Using PBE in Quantum ESPRESSO, we determine at which strain along [001] under uniaxial stress the density of TiN (rock salt) comes to 5.36 g/cm³, within 0.01 g/cm³. For this question, results exist at -2, -1, 0, +1 and +2 % only.

The first run, at +2 %, gives 5.29 g/cm³. Because stretching a crystal usually lowers its density, a result that is too low tells us which side to search on. The next run uses +1 % and gives 5.33 g/cm³. From the last two runs, a linear estimate places the target at roughly +0.2 %. The next run is at 0 %, the closest available setting, and yields 5.36 g/cm³. That result is close enough to the target of 5.36 g/cm³, and no further runs are needed.

Each run mentioned above appears in the table below, listed in the order of execution.

| strain (%) | density (g/cm³) |
|---|---|
| 2 | 5.29 |
| 1 | 5.33 |
| 0 | 5.36 |